## Identifying which of the crystals of space group C2/m meets a set Young's modulus

Calculations with SevenNet-0 in SevenNet were run on one candidate at a time to find which of 9 crystals of space group C2/m had a Young's modulus of 172.05 GPa, within 6.00 GPa.

Earlier calculations had already given volume per atom for every candidate. These values are listed below.

| candidate | volume per atom (Å³) |
|---|---|
| LuFeAg2O4 | 14.352 |
| Sr2ZrHfO6 | 14.150 |
| SrYbMg4Bi4 | 31.821 |
| CaYbMg4Bi4 | 30.814 |
| BaYbMg4Bi4 | 33.004 |
| Cu5Ir | 12.379 |
| Hf3Ta9In10 | 21.053 |
| Na2ZnSnO4 | 11.938 |
| HfNbIr2O8 | 11.847 |

For crystals of space group C2/m, earlier results indicated that Young's modulus mostly fell as volume per atom rose, with a larger volume per atom giving a lower Young's modulus. Candidates were chosen accordingly.

The first calculation, for Hf3Ta9In10, gave 91.89 GPa.

The value was too low. The search moved to a smaller volume per atom with HfNbIr2O8 (11.847 Å³), which gave 170.92 GPa.

Its result lay close enough to the target of 172.05 GPa, so this was the crystal that was looked for.